My aim in this section is to find the biaxial strain in the (001) plane at which Si2GeC (Pmn2_1) attains a density of 4.02 g/cm³, to within 0.01 g/cm³. The calculations were done with PBEsol, using Quantum ESPRESSO 7.5. The available data are limited to the settings -0.75, 0, +0.75 and +1.5 %.

The run at 0 %, with which I began, gives 3.98 g/cm³. The value so far is too low. Since stretching a crystal usually lowers its density, I move to −0.75 %, which gives 4.02 g/cm³. This meets the target of 4.02 g/cm³ within the tolerance, which concludes the search.